Candidates are 12 crystals of space group P-3m1. Want band gap at 5.5 eV, within 0.2 eV. HSE06 in the unnamed code, one at a time. Crystal structures: relaxed with PBE first. The values here were calculated on those.

Each candidate's mean atomic mass is already available. Here it is.

```
candidate   mean atomic mass (u)
Cs2RbPb3I9                141.00
Cs3Bi2Br9                 109.70
HfCu2GeO4                  55.28
LaScAl2O6                  33.38
YScAl2O6                   28.38
LuScAl2O6                  36.99
Rb2SnF6                    44.85
Mn2CoO3                    36.13
Cs2CoNiCl6                 59.61
Cs3Sb2Br9                  97.24
Hg2PbSe2S                 133.06
V2Tl4O7                    79.34
```

For crystals of space group P-3m1, a higher mean atomic mass mostly goes with a smaller band gap. That is from earlier results. We use it to pick the next candidate.

First calculation, HfCu2GeO4: 0.0 eV. Under target, so lower mean atomic mass next. Candidate YScAl2O6, mean atomic mass 28.38 u. Result: 5.5 eV. That matches the target of 5.5 eV. This is the crystal we looked for.